Searching crystals with the wurtzite structure for a wanted elastic constant C12

We looked for a crystal among 10 crystals with the wurtzite structure whose elastic constant C12 is 61.1 GPa, within 1.0 GPa, calculating one candidate at a time using WC in GPAW. The table lists the mean nearest-neighbour distance of the candidates, as obtained in earlier calculations.

```
candidate  mean nearest-neighbour distance (Å)
CdTe                                      2.80
BP                                        1.95
BeTe                                      2.43
AlAs                                      2.46
GaAs                                      2.46
InP                                       2.54
AlP                                       2.37
HgTe                                      2.82
InAs                                      2.63
GaP                                       2.37
```

Earlier data on crystals with the wurtzite structure point the way here. Those with a larger mean nearest-neighbour distance mostly show a lower elastic constant C12. First in line is InAs. Its elastic constant C12 is 43.1 GPa. Since the value is too low, the next candidate should have a smaller mean nearest-neighbour distance. That is AlP, at 2.37 Å, and it yields 61.5 GPa. This crystal is the one we were looking for, so the search stops here.